The search covers 11 crystals that contain titanium. Target: a volume per atom of 11.268 Å³, tolerance 0.100 Å³. Each candidate is calculated separately with PBE in VASP 6.6.1.

The table below gives the mean atomic mass of every candidate, which is known beforehand.

```
candidate  structure  mean atomic mass (u)
TiFe2PbO6         R3                 46.28
TiTaAl6       P4/mmm                 48.84
TiSiC2            Pm                 24.99
Zr2TiGeO8      P-4m2                 35.91
TiTa5N3           Cm                110.52
Ti4CrC5         R-3m                 30.35
Ti2NbWO8        Imm2                 41.71
TiSnPb2O6        R3m                 67.70
SmTiCo11        Imm2                 65.11
Ti2Cr3Si    P6_3/mmc                 46.63
HfTiVN3         Imm2                 53.22
```

Within crystals that contain titanium, earlier results link a higher mean atomic mass to a larger volume per atom in most cases. The selection relies on this.

Candidate 1: TiFe2PbO6. Result: 11.713 Å³. The result is above the target, so the next candidate has a lower mean atomic mass: Zr2TiGeO8, at 35.91 u. It gives 10.961 Å³. Joining the last two results by a straight line gives a mean atomic mass of roughly 40.14 u for the target. The closest candidate left is Ti2NbWO8, with 41.71 u. It gives 11.283 Å³. This crystal meets the target of 11.268 Å³ within tolerance. The search ends after three runs.